Question: which biaxial strain in the (0001) plane brings the density of Y3AlO6 (R3) to 5.120 g/cm³, within 0.008 g/cm³? We use PBEsol calculations in VASP to find out. You can run the calculation at -1.6, -0.8, 0, +0.8 and +1.6 %, but at no other setting.

The search starts at 0 %, with a result of 5.191 g/cm³.
With +1.6 % we get 5.114 g/cm³. We chose this setting because the last value was too high and stretching a crystal usually lowers its density.
We are close enough to 5.120 g/cm³ now, so we stop. In total we made two runs.